At which isotropic strain does the shortest interatomic distance of CoPdO2 (R-3m) come to 1.858 Å, to within 0.002 Å? This question is addressed through PBE calculations carried out in the unnamed code. The runs are restricted to -3.53, -3.19, -1.51, 0 and +1.13 %, and no other settings are available.

The initial run was made at −3.53 % and produced 1.851 Å.

It is established that stretching the lattice lengthens the bonds. Given that the value so far is too low, the next setting to examine is −1.51 %, and its result is 1.886 Å.

A straight line through the last two runs reaches the target at about −3.13 %. The nearest available setting is −3.19 %, which gave 1.857 Å.

The tolerance is met, and the search is accordingly closed.